**Search among crystals that contain sodium for a target static permittivity**

Which of 12 crystals that contain sodium has a static permittivity of 7.3, within 0.4? The static permittivity is calculated with PBEsol in Quantum ESPRESSO, one candidate at a time.

From earlier calculations, the band gap is known for every candidate:

```
candidate          band gap (eV)
NaTaO3 (Pnma)               2.68
NaAgF2 (P4/mmm)             0.26
Na3BrCl2 (Immm)             4.41
NaSbO3 (Pnma)               1.45
Na2SiO3 (Cmc2_1)            3.96
Na8SeS3 (Pm-3m)             2.28
NaSbO3 (R-3)                2.78
Na3ClO (Pm-3m)              2.09
Na2Be3S4 (P-6m2)            2.33
Na3BrCl2 (P-3m1)            4.17
NaCu3O2 (R-3m)              1.34
CsKNaAlH6 (F-43m)           2.11
```

Among crystals that contain sodium, a larger band gap has mostly gone with a lower static permittivity in earlier results. The search uses this as a guide.

Starting with NaSbO3 (Pnma), the static permittivity comes out as 13.9. Since the result is too high, Na3ClO is chosen for its larger band gap (2.09 eV). It gives 15.9. Na3ClO moved the result away from the target. Band gap is evidently not the only factor, and the search continues. Na2Be3S4 follows, as its band gap of 2.33 eV is larger and the last result was too high. The result is 6.6. Too low. Next comes Na8SeS3, whose band gap is smaller at 2.28 eV, and it gives 7.0. This matches the target of 7.3 within the tolerance, and after four runs the crystal sought has been found.